The question was at which biaxial strain in the (0001) plane the band gap of MgCd2O3 (P-3m1) reached 0.552 eV, within 0.006 eV. It was answered with PBEsol calculations in Quantum ESPRESSO 7.5. Runs were available for -2, -1, 0, +1 and +2 %, and only for these.

The run at 0 % came first and yielded 0.586 eV.

Too high so far. The direction could not be told from one run, so a run at -2 % was added, which gave 0.623 eV.

From the last two runs, a linear estimate placed the target near +1.8 %. Since +2 % was the closest available setting, it was used, giving 0.510 eV.

With the target between the values at 0 % and +2 %, the setting +1 % was chosen from between them. It gave 0.550 eV.

This lay close enough to 0.552 eV, and the search was ended after four runs.